I look for the share of Zr replaced by Hf at which the mean nearest-neighbour distance of BaZrO3 (cubic perovskite) comes to 2.2502 Å, within 0.0010 Å, using PBEsol in VASP. My calculations cover 0, 25, 50 and 75 % and nothing else.

Starting at 25 %, I get 2.2600 Å.

Too high so far. Since a single run does not fix the direction, I run at 50 % as well and get 2.2535 Å.

The direction was right, the step too small. At 75 %, further on, I get 2.2498 Å.

That is close enough to the target of 2.2502 Å, and the search ends here.

Exactly 2.2502 Å would correspond to about 72.3 %, interpolated between the runs.